# Which of the crystals of four elements reaches the wanted bulk modulus

Among 15 crystals of four elements, which has a bulk modulus of 51 GPa, within 8 GPa? To find out, we calculated the bulk modulus of one candidate at a time with PBEsol in the unnamed plane-wave code. From earlier calculations, the volume per atom of each candidate is known. We list these values here.

| candidate | structure | volume per atom (Å³) |
|---|---|---|
| SiGe4SnN8 | R3m | 10.2 |
| SiGe2SnO8 | P-1 | 9.7 |
| Al5Ga3Sb4As4 | Cm | 26.3 |
| In2CuBiSe2 | I-4m2 | 28.3 |
| Al6Sb3As2P | P3m1 | 25.5 |
| TiAlCoRh | P4mm | 13.0 |
| ZnSnAsP | R3m | 23.6 |
| Zn2Cd2SeS3 | P3m1 | 22.6 |
| RbSn2AsBr2 | P-6m2 | 31.1 |
| ScAl2Cu3O6 | C2/m | 10.7 |
| Ca2ZrTiO6 | P4/mmm | 12.5 |
| Ba2ZrPdO6 | Fm-3m | 13.4 |
| Cs2LiLaF6 | Fm-3m | 17.8 |
| Nb4MoC2N3 | P-6m2 | 10.7 |
| Mg4SiSnO8 | F-43m | 10.4 |

The choice is guided by earlier results for crystals of four elements: those with a larger volume per atom mostly have a lower bulk modulus. The first candidate is Zn2Cd2SeS3, whose bulk modulus comes out as 65 GPa. Since the result is too high, we moved to a larger volume per atom and calculated ZnSnAsP (23.6 Å³), obtaining 62 GPa. Too high a value calls for a larger volume per atom. The next candidate is Al5Ga3Sb4As4, at 26.3 Å³, and it gives 55 GPa. With this result, the crystal is identified after three runs.